At what biaxial strain in the (001) plane does the mean nearest-neighbour distance of Al5As4P (I-4) come to 2.369 Å? A result within 0.001 Å is accepted, and each run is made with GFN1-xTB in tblite. Calculations can be carried out at the following settings only: -4.5, -3, -1.5 and 0 %.

A first run is made at 0 %, and a value of 2.389 Å is obtained. It is known that stretching a crystal usually moves its atoms apart. With the current value too high, the setting is therefore moved to -1.5 %, and 2.379 Å is obtained.

If the last two points are joined by a straight line, the target is met at roughly -3.0 %. At -3 %, the nearest setting that can be used, the result is 2.369 Å. Since this lies within the tolerance, no further run is needed.